The strain along [0001] under uniaxial stress is sought at which the volume per atom of NiTe (NiAs type) reaches 18.338 Å³, within 0.010 Å³. This is answered by calculations with PET-OMat-S in UPET. Only the settings -3, -2, -1 and 0 % are available for runs.

At 0 %, a first value of 18.407 Å³ is obtained.

-2 % is chosen next. The reason is that the current value is too high and stretching a crystal usually gives it more volume. The run at -2 % gives 18.266 Å³.

From a linear estimate, the target is expected near -1.0 %. So -1 % is used, as the closest setting. The result is 18.339 Å³.

This is within the tolerance, and the search ends.

All runs described above are listed below in the order in which they were made.

| strain (%) | volume per atom (Å³) |
|---|---|
| 0 | 18.407 |
| -2 | 18.266 |
| -1 | 18.339 |